Goal for Ge2Sn4Te3Se3 (P2/m): find the biaxial strain in the (001) plane at which its volume per atom reaches 27.99 Å³, within 0.03 Å³. We calculate this with r2SCAN in VASP. The available settings are limited to -1, -0.5, 0, +0.5 and +1 %, and the answer must be sought among these.

Starting point +1 %, result 28.13 Å³. 0 % is the next setting to try, since the current value is too high and stretching a crystal usually gives it more volume. It comes out at 27.83 Å³. Drawing a straight line through the last two points puts the target near +0.53 %. So next is +0.5 %: 27.98 Å³. Close enough to 27.99 Å³, so we're done.

To keep track, the runs just described are listed here in the order they were made.

| strain (%) | volume per atom (Å³) |
|---|---|
| 1 | 28.13 |
| 0 | 27.83 |
| 0.5 | 27.98 |